I went looking among 12 crystals that contain sulfur for one with a minimum direct gap of 1.6 eV (tolerance 0.1 eV), running VASP with HSEsol on one candidate after another. I should mention that the geometries were relaxed beforehand with PBE+D3(BJ). I already had the mean atomic mass for all of them:

| candidate | structure | mean atomic mass (u) |
|---|---|---|
| WMoS4 | P-6m2 | 68.0 |
| ZrHfSe2S2 | P-3m1 | 82.0 |
| Cu2WSe2S2 | Fmm2 | 76.1 |
| WMo3S8 | Imm2 | 60.7 |
| GaInS2 | P-3m1 | 62.2 |
| HfSnS4 | P-3m1 | 70.9 |
| HgS | zinc blende | 116.3 |
| Mo2SeS3 | P3m1 | 61.2 |
| Ga2SeS | P-3m1 | 62.6 |
| Hf2TiSe2S4 | P-3m1 | 76.8 |
| WMoSeS3 | Pm | 75.8 |
| Bi3SbS6 | R3m | 94.1 |

I chose with one rule in mind: for crystals that contain sulfur, earlier results show the mean atomic mass and the minimum direct gap mostly move in opposite directions, so a higher mean atomic mass points to a smaller minimum direct gap.

The first crystal I calculated was WMoS4, which gave 2.1 eV. That was too high. I tried ZrHfSe2S2 next, with a mean atomic mass of 82.0 u, which is higher, and found 1.7 eV. So this one fits, and I did not need to look further.